Which strain along [010] under uniaxial stress gives Co3NiRuSi10 (Cm) a mean nearest-neighbour distance of 2.3083 Å, to within 0.0004 Å? This is determined by calculations with r2SCAN in the unnamed code. Only the settings -2, -1, 0, +1 and +2 % are available for runs.

The first run, at +1 %, gives 2.3062 Å.

Stretching a crystal usually moves its atoms apart. With the value too low, +2 % is the next setting, and it yields 2.3080 Å. That meets the target of 2.3083 Å. Search complete.